We now use GPAW 26.7.0 and PW91 to find out at what biaxial strain in the (110) plane the density of states near the Fermi level of TiTaNbCo9 (P4mm) comes to 1.07 states/eV per atom, allowing a tolerance of 0.01 states/eV per atom. These calculations start from crystal structures that had been relaxed with another method, namely PBEsol. Each calculation has to use one of the settings listed here: -1.5, 0, +1.5 and +3 %.

At +3 %, the first run comes out at 1.18 states/eV per atom. Our first run sat at one end of the range of settings, and the value it gave was too high. The only way forward is towards the other end, so we try +1.5 % next and obtain 1.13 states/eV per atom. The last two runs define a straight line, which crosses the target near -0.3 %. The closest setting on offer is 0 %. It gives 1.09 states/eV per atom.

That step was in the right direction but fell short, so we continue to -1.5 %, which gives 1.06 states/eV per atom. This lies within the tolerance, so the search is finished after four runs. If we interpolate between runs, the value would be exactly 1.07 states/eV per atom at roughly -1.00 %.

To sum up, the following table gathers the runs described so far, listed in the order in which they were done.

```
strain (%),DOS within 0.4 eV of the Fermi level (states/eV per atom)
3,1.18
1.5,1.13
0,1.09
-1.5,1.06
```